# Following the volume per atom of Fe3O4 (Fd-3m) as the biaxial strain in the (001) plane changes, up to the target value

We want the biaxial strain in the (001) plane at which Fe3O4 (Fd-3m) has a volume per atom of 10.939 Å³, give or take 0.020 Å³. To find it we run SevenNet-0 calculations with SevenNet. Now, runs can be done at -2.4, -1.2, 0, +1.2 and +2.4 %, but not at any other setting.

Our opening run at +2.4 % yields 11.421 Å³. The value so far is too high, and since stretching a crystal usually gives it more volume, the next setting to try is +1.2 %, which gives 11.320 Å³. The linear estimate from the last two runs is about -3.3 %. We take -2.4 %, as close as we can get, which gives 10.925 Å³. That is within the tolerance of the target, so the search stops here.